To find a crystal among 15 crystals of four elements with a band gap of 1.58 eV, within 0.20 eV, the candidates were calculated one by one with PBEsol, using CP2K. Prior to these calculations, PBE had been used to relax the crystal structures. For all candidates, the mean atomic mass had already been established. It is listed below.

```
candidate   structure  mean atomic mass (u)
TiSnPb2Se6       Pmm2                 105.5
Sr2HfTaO6      P4/mcc                  63.1
BaSn3Pb2O9     P4/mmm                  70.1
BaSrHf2O6        Pmm2                  67.8
WTeSO9           P3m1                  40.6
MgZrAl2O6         R32                  26.5
Sc2SiGeO7          Cm                  27.5
Ba2TaBiSe6      Fm-3m                 113.8
KLuTi2O6         Amm2                  40.6
AlIn4Sb3N2        R3m                  88.0
KScZr2O6       P4/mmm                  36.2
ZrTiSi2O8         I-4                  26.9
LuYBiAs           R3m                 136.9
Hf6AlSiC4       P-6m2                  97.8
W2SiGeO8         C2/m                  49.7
```

For crystals of four elements, a higher mean atomic mass had mostly coincided with a smaller band gap in earlier results, so candidates were selected with this in mind.

1. For the first candidate, Hf6AlSiC4, the calculation gave a band gap of 0.00 eV.
2. Since the result was too low, the next candidate was chosen with a lower mean atomic mass. This was Sr2HfTaO6 (63.1 u), which gave 0.00 eV.
3. The value fell short of the target, and Sc2SiGeO7, whose mean atomic mass of 27.5 u was lower, was calculated next. It gave 4.28 eV.
4. A straight line through the last two results placed the target at a mean atomic mass of about 50.0 u. Of the remaining candidates, W2SiGeO8 came nearest, with 49.7 u, and gave 0.00 eV.
5. As the result lay below the target, KScZr2O6 was taken next for its lower mean atomic mass of 36.2 u, and it gave 1.62 eV.

This crystal therefore matched the target of 1.58 eV, and the search was complete after five runs.